# Target band gap in crystals that contain zinc: candidate search

The question is which of 14 crystals that contain zinc reaches a band gap of 1.73 eV within 0.20 eV. Calculations with PBE in Quantum ESPRESSO address one candidate at a time. Geometry relaxation was done separately, with PBEsol. Candidates, with mean atomic mass as already known:

```
candidate    structure  mean atomic mass (u)
ZnCdSnO4          Imma                 51.50
MgZn2CdO4         P3m1                 41.43
ZnCd3Te2Se2         Pm                101.97
MgZn5O6             R3                 37.27
MgZnSe2             Cm                 61.91
ZnBe3O4          I-42m                 19.55
Zn3WN4            P2_1                 54.50
MgZnO2            R-3m                 30.42
Zr2ZnNiGe2        Immm                 75.30
Mn2Zn3Ni        P4/mmm                 60.78
ZnSiAs2          I-42d                 60.83
K2Zn2O3         P2_1/c                 36.71
MgZn3Si4O12         C2                 26.24
ZnCd2Se3          P3m1                 87.85
```

Guide for the choice: in earlier results on crystals that contain zinc, those with a higher mean atomic mass mostly had a smaller band gap.

First candidate: MgZnO2. Its band gap is 2.68 eV.

Above target. ZnCdSnO4, whose mean atomic mass is higher at 51.50 u, gives 0.54 eV.

The last two results, joined by a straight line, place the target near a mean atomic mass of 39.78 u. MgZn2CdO4, with 41.43 u, is closest of those left. Result: 0.48 eV.

The result for MgZn2CdO4 moved away from the target, against the rule of thumb. Mean atomic mass is not all that counts. The search continues. To bring the result up, we choose K2Zn2O3, whose mean atomic mass of 36.71 u is lower. Its result is 1.57 eV.

With a target of 1.73 eV, this crystal meets the criterion, and no further crystals are needed.